This search goes through 9 crystals of two elements to find a maximum atomic spin moment of 3.8 μB, within 0.1 μB. We calculate the maximum atomic spin moment with PBE in CP2K 2026.2 for one crystal at a time. PBEsol provides the relaxed crystal structures that these calculations start from.

We know the density of states near the Fermi level of each candidate from earlier calculations, and the table shows these values.

```
candidate            DOS within 0.2 eV of the Fermi level (states/eV per atom)
CoAg (WC type)                                                           0.873
Cu5Ru (R-3m)                                                             0.995
Cr3Te4 (C2/m)                                                            0.345
HfFe2 (cubic Laves)                                                      0.632
FeSe (NiAs type)                                                         1.005
Fe2Co (Fmmm)                                                             0.600
FeCo3 (Cmmm)                                                             0.928
Mn3Ga (Fm-3m)                                                            0.802
CrSe (NiAs type)                                                         0.645
```

Among crystals of two elements, a higher density of states near the Fermi level mostly goes with a smaller maximum atomic spin moment, as earlier results show. The search uses this to choose its candidates.

Starting with HfFe2, we find a maximum atomic spin moment of 1.9 μB. Since the value is too low, we choose Cr3Te4, with a lower density of states near the Fermi level of 0.345 states/eV per atom. The calculation gives 3.8 μB. So the search ends here, with the crystal it looks for.